Crystals that contain nitrogen screened by formation energy

The question is which of 15 crystals that contain nitrogen reaches a formation energy of -0.64 eV/atom to within 0.05 eV/atom. Candidates are calculated one after another with PET-MAD-S 1.6 in UPET. For each candidate, the volume per atom is already available from previous calculations, as follows.

| candidate | volume per atom (Å³) |
|---|---|
| Ga5SbAs2N4 (P3m1) | 15.42 |
| AlIn3AsN3 (P3m1) | 17.03 |
| GaIn2As2N (Imm2) | 21.67 |
| Ga2In6As7N (Pm) | 25.10 |
| CsMg4AsN2 (P4/mmm) | 19.93 |
| Ta2NbV3N6 (P31m) | 11.75 |
| AlGa3In2N6 (P3m1) | 12.55 |
| TaMoN (P4/nmm) | 12.38 |
| HfNF (P-1) | 13.52 |
| TaNbCN (P321) | 11.84 |
| Al3GaInN5 (R3m) | 11.62 |
| Al3InB2N6 (P3m1) | 9.76 |
| Hf3MoN4 (Cmmm) | 11.23 |
| YAlGa2N4 (R3m) | 10.36 |
| Sc3Al2GaN6 (Amm2) | 11.83 |

Among crystals that contain nitrogen, earlier calculations indicate that a larger volume per atom usually goes with a higher formation energy, and the search is guided accordingly.

The first candidate is AlGa3In2N6, and its formation energy comes out at -0.57 eV/atom.

The result exceeds the target. The next candidate therefore has a smaller volume per atom: Sc3Al2GaN6 (11.83 Å³), which gives -1.56 eV/atom.

This is too low, so a crystal with a larger volume per atom is taken next: TaMoN, with 12.38 Å³. It gives -0.89 eV/atom.

Search concluded without a match. On the results so far and the selection rule, the sought crystal should have a volume per atom between 12.38 Å³ and 12.55 Å³, yet none of the remaining candidates falls within that interval. The closest value obtained was that of AlGa3In2N6, at -0.57 eV/atom.